Among 11 crystals of space group P-43m, we look for one with a maximum zone-centre phonon frequency without LO shift of 995.0 cm⁻¹ within 30.0 cm⁻¹. PET-OMAD-S calculations in UPET handle one candidate after the other.

Each candidate comes with a known mean atomic mass, listed below.

```
candidate   mean atomic mass (u)
Ga4As3P                     66.8
AlB3N4                      14.4
SrLi3GaTe4                  76.5
Na2Zn3Te4                   83.6
Al4Sb3P                     63.0
In4BiP3                     95.1
Cu3AsS4                     49.2
HfTi3Se8                    79.5
InB3N4                      25.4
AlGa3P4                     45.0
Al3InSb4                    85.4
```

The search draws on a trend from earlier results: crystals of space group P-43m with a higher mean atomic mass mostly have a lower maximum zone-centre phonon frequency without LO shift. We start with In4BiP3, whose maximum zone-centre phonon frequency without LO shift comes out as 289.1 cm⁻¹. To raise the value, the next candidate is InB3N4, with a lower mean atomic mass of 25.4 u. It gives 993.7 cm⁻¹. This is the crystal the search looks for, so the search stops.